Finding the biaxial strain in the (001) plane that gives Fe2CoNi (P4/mmm) a chosen density

We want the density of Fe2CoNi (P4/mmm) to come to 8.78 g/cm³, within 0.01 g/cm³, and ask which biaxial strain in the (001) plane achieves this. The answer comes from PBEsol calculations in Quantum ESPRESSO. Only the settings 0, +1, +2 and +3 % are open to calculation, and no values in between can be tried.

Starting at 0 %, we find 8.81 g/cm³. So far the value is too high. Physics gives a clear hint here: stretching a crystal usually lowers its density. Following that hint, we move to +1 % and obtain 8.76 g/cm³. The search ends without a match. Of the two neighbouring settings 0 % and +1 %, whose results enclose 8.78 g/cm³, +1 % comes closest with 8.76 g/cm³, though still outside the tolerance. If we draw a straight line between the two results, it meets the target at about +0.6 %.